### The thickness of a hydrogen-capped film with (110) faces at which SiC (zinc blende) reaches the minimum direct gap I was after

Using PBEsol in CP2K, I looked for the thickness of a hydrogen-capped film with (110) faces at which the minimum direct gap of SiC (zinc blende) equals 1.86 eV to within 0.06 eV. I could only run the calculations at 4.6, 7.7, 10.8 and 13.9 Å, so the answer has to come from those settings.

I started at 7.7 Å and got 2.15 eV. The result is too high, and I do not yet know which way to turn. At 4.6 Å, I get 2.89 eV. Since that went the wrong way, I switched to 10.8 Å on the other side, which gives 1.84 eV. Since this is within the tolerance, there was no need for another run.